For K3SbO4 (P2/c) I wanted the share of K replaced by Na at which the formation energy reaches −1.604 eV/atom, within 0.003 eV/atom. I searched for it with PBEsol calculations in GPAW. Runs can be done at 0, 16.7, 50, 83.3 and 100 % and at no other setting.

I began with a run at 100 % and got −1.702 eV/atom. The first run, made at the limit of the available settings, produced a value that was too low. All remaining candidates therefore lay on one side of it, and of these I took 50 %, which gave −1.617 eV/atom. Closer, but not yet there. Going further, to 16.7 %, gave −1.613 eV/atom. That moved toward the target without reaching it. I continued to 0 % and got −1.605 eV/atom. So 0 % is the setting I was looking for: it gives −1.605 eV/atom. The search ended after four runs.